Which of 9 crystals of space group P3m1 has a band gap of 1.17 eV, within 0.20 eV? The band gap is calculated with SCAN in GPAW, one candidate at a time. A relaxation with PBEsol preceded these calculations and provided the crystal structures. For each candidate, the mean atomic mass is known in advance. It is listed here.

```
candidate  mean atomic mass (u)
Hg4TeSeS2                   134
GaCuSeO                      57
AlBN2                        16
Al5GaN6                      24
SrGaSnH                      69
SrGaSiH                      47
SrGaGeH                      58
AlGaBi2                     129
AlGa2P3                      43
```

Since earlier results for crystals of space group P3m1 show the band gap mostly falling as the mean atomic mass rises, we choose candidates with this in mind.

1. A calculation for GaCuSeO comes first and yields 0.00 eV.
2. Too low. We therefore choose Al5GaN6, whose mean atomic mass is lower (24 u), and find 4.12 eV.
3. Drawing a straight line through the last two points, we expect the target near a mean atomic mass of 48 u. The closest remaining candidate is SrGaSiH, at 47 u, which yields 0.58 eV.
4. A straight line through the last two results puts the target at a mean atomic mass of about 43 u. Of the remaining crystals, AlGa2P3 comes nearest (43 u), and it gives 1.88 eV.

Let us take stock. The rule behind the search, applied to the results we have, says the wanted crystal should have a mean atomic mass from 43 u to 47 u. Checking the untried candidates shows that none has a value there. The search therefore finishes without a match, and the closest result is still SrGaSiH's, at 0.58 eV.